Calculations with HSE03 in VASP are used to find which of 8 films that contain lithium has an ionisation energy of 7.265 eV. Candidates are taken one by one, and a deviation of up to 0.100 eV is accepted. Before these calculations, the structures had been relaxed with PBE. Known values of the band gap, from earlier calculations, are listed for each candidate below.

```
candidate,crystal structure,film,band gap (eV)
LiCuHBr(11-20),R3m,7.5 Å,3.659
Na2Li4Te3(111),–,"11 Å, Na at the surface",1.999
Li2Te(111),–,"11 Å, Li at the surface",3.400
Li4Cu2Te3(111),–,"11 Å, Cu at the surface",1.840
Li4In2Te3(111),–,"11 Å, In at the surface",2.044
Li3AgBrCl3(100),I4mm,5.2 Å,4.467
Li2S(111),antifluorite,16.5 Å,4.204
Li3Bi(0001),–,"8 Å, Li at the surface",1.281
```

Earlier results for films that contain lithium show that those with a larger band gap mostly have a higher ionisation energy. This guides the choice of the next candidate.

First comes Li2Te(111), with an ionisation energy of 5.010 eV.

That is too low, so the next candidate has a larger band gap: Li3AgBrCl3(100), with 4.467 eV. It gives 7.215 eV.

That settles it: this is the crystal that was looked for.